Question: at which pressure does the band gap of H15C7N2ClO4 (P1) reach 6.13 eV, within 0.01 eV? Answered with HSE06+D3(BJ) calculations in VASP. The crystal structures had been relaxed with rVV10 before these calculations. Only the settings 0, 1, 2, 3 and 4 GPa are open for runs.

At 0 GPa the calculation gives 6.09 eV. The first run used a setting at one end of the available range, and its value came out too low. Only settings on one side remain, so the next run uses 1 GPa. It gives 6.14 eV.

That is near enough to 6.13 eV, so the search ends after two runs. Between the runs, an interpolation puts exactly 6.13 eV at about 0.80 GPa.